The target is an electron affinity of 1.045 eV for BaF2 (Pnma), with a tolerance of 0.020 eV. The setting varied is thickness of a film with (001) faces, and each point is calculated with PBE in GPAW 26.7.0. Calculations are available only at 4, 8, 12 and 16 Å.

We start at 12 Å and obtain 0.983 eV.
The value is too low, but a single point gives no direction. At 8 Å the result is 1.058 eV.
This is within the tolerance, so the search ends after two runs.